**The biaxial strain in the (110) plane at which Ba2ZrHfO6 (P4/mmm) reaches a target volume per atom**

We look for the biaxial strain in the (110) plane that brings the volume per atom of Ba2ZrHfO6 (P4/mmm) to 14.37 Å³ within 0.02 Å³, calculating with PET-MAD-S 1.6 in UPET 0.3.1. Within this protocol, a run can be made at each of -2.4, -1.6, -0.8 and 0 %, and at no setting outside this list.

A first calculation at 0 % returns 14.70 Å³. The value so far is too high. Since stretching a crystal usually gives it more volume, the next run moves to -0.8 %, which gives 14.54 Å³. A straight line through the last two runs reaches the target at about -1.65 %. The nearest available setting is -1.6 %, which gives 14.38 Å³. The result lies close enough to the target of 14.37 Å³, and the search stops after three runs.